Search over strain along a shortest lattice vector under uniaxial stress for a target minimum direct gap in Sb2S3 (single layer)

We asked at which strain along a shortest lattice vector under uniaxial stress the minimum direct gap of Sb2S3 (single layer) reaches 1.42 eV, to within 0.01 eV, and answered this with PBEsol+D3 calculations in GPAW 26.7.0. The geometries entering these calculations come from a prior relaxation with r2SCAN. Only the settings -1.6, -0.8, 0, +0.8 and +1.6 % are accessible in these calculations.

The first run, at -1.6 %, gives 1.56 eV.

Because the first run was made at an extreme setting and its value came out too high, the search can move in one direction only. With 0 %, the result is 1.42 eV.

That result lies within the tolerance, so the search stops after two runs.